Which of these 10 crystals of space group Cmcm that contain oxygen reaches a shear modulus of 80 GPa, within 2 GPa? Candidates are calculated singly with PBEsol in the unnamed plane-wave code. Below, formation energy for each candidate, taken from earlier calculations.

```
candidate  formation energy (eV/atom)
Ti2AlO5                         −3.06
MnSeO4                          −0.94
SrCuSO                          −1.40
SrBiIO2                         −1.95
SrZnSO                          −1.85
MgZr2O5                         −3.28
SrCuSeO                         −1.29
YBiSeO2                         −2.07
Al2SnO5                         −2.50
K2CrO4                          −2.04
```

Earlier results for crystals of space group Cmcm that contain oxygen show formation energy and shear modulus mostly moving in opposite directions: a higher formation energy, a lower shear modulus. The next candidate is chosen accordingly.

We start with SrCuSO: 31 GPa.

This is too low, so a crystal with a lower formation energy comes next: Ti2AlO5, with a formation energy of −3.06 eV/atom. It gives 81 GPa.

Its value matches 80 GPa within the tolerance, so this is the crystal looked for.